Determination of the pressure giving a set lattice parameter a for NbRuW2O8 (Cmmm)

The pressure is sought at which the lattice parameter a of NbRuW2O8 (Cmmm) comes to 6.90 Å, within 0.01 Å. The lattice parameter a is calculated with PBE in SIESTA 5.4.2. Runs can be made only at 0, 3, 6, 9 and 12 GPa.

Starting at 9 GPa: 6.84 Å. Result so far: too low. Known relation: pressure usually shortens the lattice parameters. Next setting accordingly: 6 GPa. Value: 6.86 Å.

The last two runs, joined by a straight line, put the target near 0.0 GPa. Run at 0 GPa, the closest available: 6.90 Å. This is within the tolerance, and the search ends.